Calculations with GPAW at the HSE06@PBE level were used to find the biaxial strain in the (001) plane for which the minimum direct gap of Si3GeO8 (Cmmm) lies within 0.01 eV of 5.93 eV. Before these calculations, I relaxed the crystal structures with PBEsol. Only a fixed set of settings could be run, namely -0.5, 0, +0.5 and +1 %.

My first calculation was made at +0.5 % and gave 5.86 eV. As the result was below the target and its direction of change was not yet known, I tried +1 % next and obtained 5.80 eV. A straight line through the last two runs reaches the target at about -0.08 %. The nearest available setting is 0 %, and it gave 5.93 eV. The result meets the target of 5.93 eV within the tolerance, which ended the search after three runs.